The question is at which pressure the lattice parameter a of InAuO (Cmme) reaches 6.09 Å, within 0.01 Å. Calculations with r2SCAN in GPAW answer it. The permitted settings are 0, 3, 6, 9 and 12 GPa. Runs at other settings are not possible.

The first run, at 9 GPa, gives 6.00 Å. The result up to now is too low. The relevant fact is that pressure usually shortens the lattice parameters. This points toward 6 GPa. At 6 GPa the value is 6.05 Å. Drawing a straight line through the last two results gives about 3.6 GPa. The closest setting available is 3 GPa. It yields 6.09 Å. The result matches the target of 6.09 Å within the tolerance. The search stops after three runs.